Setting the lattice parameter c of Zn2PI (R3m) by pressure

At what pressure does the lattice parameter c of Zn2PI (R3m) reach 21.03 Å, within 0.02 Å? We answer this with PET-MAD-S 1.6+D3(BJ) calculations in UPET. Calculations can only be run at the following settings: 0, 0.5, 1 and 1.5 GPa.

A first calculation at 0 GPa yields 21.36 Å. Pressure usually shortens the lattice parameters, as is well established. With the value too high, the search moves to 1 GPa and obtains 21.04 Å. That is within the tolerance of the target, so the search stops here.